The task is to identify which of 12 crystals that contain tin reaches a formation energy of -0.510 eV/atom within 0.070 eV/atom. Calculations with PBEsol in VASP treat one candidate at a time.

Earlier calculations give the volume per atom of each candidate, listed in the following table.

```
candidate      structure  volume per atom (Å³)
Li2SnS3           Cmc2_1                  21.9
SnAsO4             I-4m2                  13.0
InCo4Sn2Sb        I4/mmm                  16.6
CdSnPbSe3             Cm                  25.7
TiSiGeSnO8          Imm2                   9.9
ZnSnSe2            P-4m2                  28.8
BaSn3           P6_3/mmc                  30.4
HgSnPb2Te3Se          Pm                  30.9
Si5GeSnPb             Cm                  24.0
Na2SnO2       P2_12_12_1                  16.3
ZnSnBi2O6             R3                  13.4
NaSnO3              P4mm                  14.8
```

Among crystals that contain tin, a larger volume per atom mostly goes with a higher formation energy, according to earlier results. The search makes use of this. Starting with TiSiGeSnO8, the formation energy is found to be -2.305 eV/atom. This result is too low, so the next candidate has a larger volume per atom: CdSnPbSe3, with 25.7 Å³. It gives -0.469 eV/atom. This crystal matches the target -0.510 eV/atom, so the search stops here after two runs.